At which biaxial strain in the (001) plane does the volume per atom of ZrTi2Pb3O9 (P4mm) reach 14.083 Å³, within 0.020 Å³? PBE calculations in VASP answer this. Only -0.75, 0, +0.75 and +1.5 % are available as settings for the runs.

We start at 0 % and obtain 14.365 Å³. That is too high, and one run does not show which way to go, so a second run follows at -0.75 %: 14.446 Å³.

Since the step went the wrong way, +0.75 % on the other side is next. It gives 14.239 Å³. The linear estimate from the last two runs is about +1.88 %, so the next run is at +1.5 %, the closest available setting: 14.091 Å³. The result is close enough to 14.083 Å³, and the search ends here.